## Which pressure gives AuBiCl4 (Cmmm) the band gap we want?

Using r2SCAN+D3(BJ) in the unnamed code, we search for the pressure at which the band gap of AuBiCl4 (Cmmm) equals 1.44 eV within 0.01 eV. The available runs cover 0, 1.5, 3 and 6 GPa, and no other settings.

The calculation at 0 GPa comes out at 1.20 eV. With 1.5 GPa, the next run gives 1.28 eV. This is the only direction left, because the first run used the last setting at one end of the range and its value was too low.

The result moved the right way without reaching the target. A run further on, at 3 GPa, gives 1.35 eV. A straight line through the last two runs reaches the target at about 4.9 GPa. The nearest available setting is 6 GPa, which gives 1.45 eV. The target is reached at 6 GPa, with 1.45 eV. In total, four runs were made.